Locating a chosen volume per atom within crystals of space group P2_1

The aim of this search is a volume per atom of 15.83 Å³ within 0.70 Å³ among 11 crystals of space group P2_1. The volume per atom of each candidate was calculated individually with rVV10 in the unnamed code. The mean atomic mass of each candidate is already known and is listed in the following table.

```
candidate	mean atomic mass (u)
Ge2Sn2TeS5	67.06
Ge2Sn2Te3S3	86.17
Pd2TeSeS2	80.59
GePbF4	59.30
H6C8S	8.95
H6C8O	7.88
H3C8N2O2	10.61
TeH6C8	15.32
H5C7	7.43
H6SeC8	12.07
GeSnF4	44.56
```

I picked the next candidate using a trend seen in earlier results for crystals of space group P2_1, where those with a higher mean atomic mass mostly also have a larger volume per atom.

The first candidate is H6C8S, whose volume per atom comes out as 10.21 Å³. To raise the result, I turned to GeSnF4, which has a higher mean atomic mass of 44.56 u. Its result is 16.46 Å³. That is within the tolerance of the target, and I stopped the search at this crystal.